Our target is a lattice parameter a of 4.470 Å for Hg2TeSe (R3m), with a tolerance of 0.008 Å. The setting we vary is the pressure, and each run uses PBE+D3 in CP2K. The workflow can run calculations only at 0, 1.5, 3 and 6 GPa.

Our first setting is 0 GPa. The result is 4.520 Å.

So far the result is too high, and pressure usually shortens the lattice parameters. The search therefore moves to 1.5 GPa, on the side that corrects this, and obtains 4.471 Å. The result is within the tolerance, which ends the search.